### Finding the biaxial strain in the (11-20) plane at which Zn2CdS3 (P3m1) reaches a chosen volume per atom

Using SIESTA and LDA, we search for the biaxial strain in the (11-20) plane at which Zn2CdS3 (P3m1) reaches a volume per atom of 20.335 Å³ within 0.020 Å³. Calculations are available only at the following settings: 0, +0.8, +1.6 and +2.4 %.

We begin at 0 % and obtain 20.164 Å³. Recall that stretching a crystal usually gives it more volume. The value so far being too low, the next run takes +1.6 %, and the result is 20.488 Å³. From a linear estimate based on the last two results, the target lies near +0.84 %. At +0.8 %, the closest setting, the result is 20.324 Å³. Here the result meets the target within the tolerance, and the search is complete after three runs.